The task is to find which of 12 crystals that contain oxygen has an isotopically pure lattice thermal conductivity at 300 K of 49.8 W/(m K), within 4.0 W/(m K). The isotopically pure lattice thermal conductivity at 300 K is calculated for one candidate at a time with PET-OMAD-S+D3(BJ) in UPET. The following table lists the candidates with their mean atomic masses, which are known beforehand.

```
candidate,structure,mean atomic mass (u)
BeO,wurtzite,12.5
HfO2,P2_1/c,70.2
AlInO3,R3m,38.0
SiO2,rutile,20.0
MgAl2O4,spinel,20.3
ZrO2,P4_2/nmc,41.1
La2SO2,P-3m1,68.4
ZnO,zinc blende,40.7
GeO2,rutile,34.9
Al2O3,R-3c,20.4
Ba2MgWO6,Fm-3m,57.9
SrO,rock salt,51.8
```

The selection uses a trend from earlier results for crystals that contain oxygen: where the mean atomic mass is higher, the isotopically pure lattice thermal conductivity at 300 K is mostly lower.

1. The search starts with SiO2, which gives 95.4 W/(m K).
2. The result exceeds the target. The next candidate has a higher mean atomic mass: GeO2 (34.9 u), which gives 48.0 W/(m K).

The result matches the target, which identifies this crystal as the one sought and ends the search.